Search among 11 crystals of space group P4/nmm for a minimum optical phonon frequency of 113 cm⁻¹, tolerance 3 cm⁻¹. Method: PBEsol in GPAW 26.7.0, one candidate per run. The table lists the known mean atomic mass of each candidate.

| candidate | mean atomic mass (u) |
|---|---|
| ZrSiS | 50 |
| YCuAsP | 65 |
| SrCdSbF | 85 |
| BaCdPF | 75 |
| BaCdSbF | 98 |
| LiBeAs | 30 |
| ZrSO | 46 |
| CsLiSe | 73 |
| CuW | 124 |
| TaRuN | 99 |
| BaCdAsF | 86 |

Earlier results for crystals of space group P4/nmm show that a higher mean atomic mass mostly goes with a lower minimum optical phonon frequency. This guides the choice.

The first run is on CuW. It gives 81 cm⁻¹.

Too low. Next is a crystal with a lower mean atomic mass: TaRuN, at 99 u. It gives 71 cm⁻¹.

The result for TaRuN moved away from the target, against the rule of thumb. The mean atomic mass does not decide alone. The search continues. Since the result is too low, the next candidate has a lower mean atomic mass. For CsLiSe (73 u), we obtain 56 cm⁻¹.

For CsLiSe the result moved away from the target. The mean atomic mass is a rough guide only. We continue. To bring the result up toward the target, we choose a lower mean atomic mass: LiBeAs with 30 u, giving 112 cm⁻¹.

This is the crystal that was looked for. The search ends after four runs.